**A search among crystals that contain boron for a given bulk modulus**

One of 12 crystals that contain boron with a bulk modulus of 378 GPa, within a tolerance of 6 GPa, is sought. The candidates are calculated in turn with PET-OMat-S+D3(BJ), using UPET. The table below lists the mean nearest-neighbour distance of the candidates, as obtained in earlier calculations.

```
candidate,mean nearest-neighbour distance (Å)
AlB2AsP2 (Imm2),2.067
GaInBP3 (P3m1),2.192
B3AsP2 (Imm2),1.962
Ga2B3PN4 (Imm2),1.761
B4AsP3 (R3m),1.956
In3BN4 (Cmc2_1),1.855
B4Sb2AsP (I-42m),2.064
Ga3BSbAs3 (Cm),2.309
Al5B2P7 (Imm2),2.171
GaIn2B3P3N3 (P31m),1.802
BN (wurtzite),1.558
GaB3P2N2 (Imm2),1.703
```

For crystals that contain boron, a larger mean nearest-neighbour distance has mostly been found to go with a lower bulk modulus in earlier results, and the choice of the next candidate is guided accordingly.

As the first candidate, B3AsP2 is taken. Its bulk modulus comes out as 149 GPa. Since the value falls short of the target, a candidate with a smaller mean nearest-neighbour distance is chosen, namely BN (1.558 Å). The calculation yields 378 GPa. The target is met by BN, for which 378 GPa is obtained. In all, two runs were required.